Searching crystals of space group P4/nmm for a wanted maximum zone-centre phonon frequency without LO shift

Target: a maximum zone-centre phonon frequency without LO shift of 290 cm⁻¹, within 20 cm⁻¹, among 11 crystals of space group P4/nmm. Calculations are LDA in SIESTA, one candidate per run.

Earlier calculations give the following volumes per atom for the candidates:

| candidate | volume per atom (Å³) |
|---|---|
| NaAlSi | 19.77 |
| NaCuS | 15.65 |
| TiAg | 16.08 |
| MgO | 15.05 |
| TiCu | 13.32 |
| Pb2SeS | 26.84 |
| SnSe | 26.17 |
| PbO | 19.17 |
| NaZnAs | 18.93 |
| ZrSO | 13.25 |
| FeS | 14.99 |

Among crystals of space group P4/nmm, a larger volume per atom has mostly gone with a lower maximum zone-centre phonon frequency without LO shift in earlier results, so I let that guide the choice. I started with NaZnAs and got 248 cm⁻¹. The result is below the target, so I picked TiAg, with a smaller volume per atom of 16.08 Å³. Result: 297 cm⁻¹. Good enough: this crystal meets the target, and it took two runs.